At what thickness of a film with (11-20) faces does the mean nearest-neighbour distance of MnCo (WC type) reach 2.4252 Å, within 0.0020 Å? Calculations with SevenNet-l3i5 in SevenNet are used to answer this. Results can be obtained at 4.9, 6.1, 7.3 and 8.5 Å and at no other setting.

A first run at 8.5 Å gives 2.3792 Å.

The search began at the end of the range. That first value was too low. So the remaining settings all lie on one side. Next comes 7.3 Å, which gives 2.3796 Å.

The previous step moved towards the target without reaching it. Continuing to 6.1 Å yields 2.4109 Å.

The change was in the right direction but too small, and 4.9 Å, further along, is tried next, giving 2.4243 Å.

This falls within the tolerance of the target, so the search ends.